I looked for the biaxial strain in the (0001) plane at which TaBiSe4 (P-6m2) has a density of 8.271 g/cm³, allowing 0.030 g/cm³ either way, using PBE+D3(BJ) in GPAW 26.7.0. Runs are possible only at the following settings: -3, -1.5, 0, +1.5 and +3 %.

The starting point was 0 %, where the result was 8.107 g/cm³. It is known that stretching a crystal usually lowers its density. As the value was too low, the next run used -3 %, and the result was 8.472 g/cm³.

On a straight line through the two latest runs, the target falls at about -1.3 %. The run at -1.5 %, the closest available, gave 8.283 g/cm³. With this result the target is met within the tolerance, after three runs.